The task is to find, among 10 crystals of space group C2/m, a crystal with a formation energy of -0.4275 eV/atom, within 0.0700 eV/atom. The formation energy is computed for one candidate after another, using PET-OMAD-S in UPET.

Earlier calculations provide one number per candidate, the mean nearest-neighbour distance. The table shows them.

| candidate | mean nearest-neighbour distance (Å) |
|---|---|
| Al6In | 2.85 |
| YInN2 | 2.35 |
| IrRu2 | 2.63 |
| Au3Pd2Ir | 2.77 |
| CsYAl8 | 2.76 |
| Hf4CN3 | 2.25 |
| Na2Ag3Cl5 | 2.73 |
| ZrHf2Ti2N5 | 2.17 |
| Li2TaSbN4 | 2.14 |
| Mg5CdS6 | 2.58 |

For crystals of space group C2/m, earlier results link the mean nearest-neighbour distance to the formation energy. A larger mean nearest-neighbour distance mostly comes with a higher formation energy. The search follows this trend. First we take Au3Pd2Ir. Its formation energy is 0.1139 eV/atom. The result exceeds the target. The next candidate should have a smaller mean nearest-neighbour distance. We take Mg5CdS6, whose mean nearest-neighbour distance is 2.58 Å, and obtain -1.3280 eV/atom. A straight line through the last two results puts the target at a mean nearest-neighbour distance of about 2.70 Å. Of the remaining crystals, Na2Ag3Cl5 comes nearest, with 2.73 Å. It gives -0.9796 eV/atom. The last result lies below the target. We pick CsYAl8, since its mean nearest-neighbour distance of 2.76 Å is larger. Its result is -0.0257 eV/atom. The results so far, together with the rule that guided the search, place the wanted crystal at a mean nearest-neighbour distance between 2.73 Å and 2.76 Å. None of the untried candidates has a mean nearest-neighbour distance in that range. The closest result was that of CsYAl8, at -0.0257 eV/atom. The search therefore ends here without a match.